For CdTe (wurtzite), the biaxial strain in the (11-20) plane giving an in-plane stress of 0.600 GPa, to within 0.100 GPa, was sought through a series of calculations with bond-order in LAMMPS 22 Jul 2025. The available settings were limited to -2, -1, +1 and +2 %, and no runs were made at other values.

Starting at -2 %, the calculation returned -1.254 GPa. -1 % was tried next and gave -0.624 GPa. It had been chosen because the value was too low and because more stretching needs more tensile stress.

A straight line through the last two runs reached the target at about +0.9 %. The nearest available setting, +1 %, gave 0.625 GPa. With this value inside the tolerance, the search was complete after three runs.